Fe2CoCu (P2/m): setting the density of states near the Fermi level by biaxial strain in the (001) plane

At which biaxial strain in the (001) plane does the density of states near the Fermi level of Fe2CoCu (P2/m) reach 0.901 states/eV per atom, within 0.005 states/eV per atom? Calculations with PBEsol in GPAW answer this. Prior to these calculations, PBE was used to relax the structures. Runs are possible only at 0, +1.2, +2.4 and +3.6 %.

At +3.6 %, the first run gives 0.974 states/eV per atom.
With the first run at a limit of the range and its value too high, the remaining choices all lie on one side. The run at +2.4 % yields 0.935 states/eV per atom.
Following a straight line through the last two runs leads to about +1.4 %. At +1.2 %, nearest to that, the result is 0.899 states/eV per atom.
This falls within the tolerance, so the search for 0.901 states/eV per atom ends with three runs.